The task is to find, among 13 crystals that contain copper, a crystal whose density is 8.819 g/cm³ to within 0.200 g/cm³. The density is computed with SevenNet-l3i5 in SevenNet, one crystal after another. As a guide we use the mean atomic mass, known for all candidates and listed below.

| candidate | structure | mean atomic mass (u) |
|---|---|---|
| Cu3AuO2 | R-3m | 69.9 |
| Cu5AuSn2 | Amm2 | 94.0 |
| CuSn | NiAs type | 91.1 |
| Sr2NiCuSb2 | P-6m2 | 90.2 |
| AlCu7 | P-6m2 | 59.0 |
| Co2CuGe2 | Pmma | 65.3 |
| CoCu | P-3m1 | 61.2 |
| Al2CuSe4 | spinel | 61.9 |
| HfIn2Cu2SnO8 | Imm2 | 55.9 |
| AlInCu2O4 | C2/m | 41.6 |
| Al8NiCuMo2 | P4/mmm | 44.2 |
| ScAlCu2O4 | C2/m | 32.9 |
| Mn2Cu2PbAs | P4mm | 86.5 |

In earlier work on crystals that contain copper, crystals with a higher mean atomic mass mostly had a higher density. We rely on this trend, within crystals that contain copper, to pick the next candidate.

We start with Al2CuSe4 and obtain 4.905 g/cm³.

The result is below target, so Cu5AuSn2, with a higher mean atomic mass of 94.0 u, is next. It gives 10.048 g/cm³.

From the last two results, a linear estimate gives a mean atomic mass of about 86.3 u. Among the crystals not yet calculated, Mn2Cu2PbAs is closest with 86.5 u. Its result is 8.924 g/cm³.

This is the crystal that meets the target of 8.819 g/cm³, so the search is complete.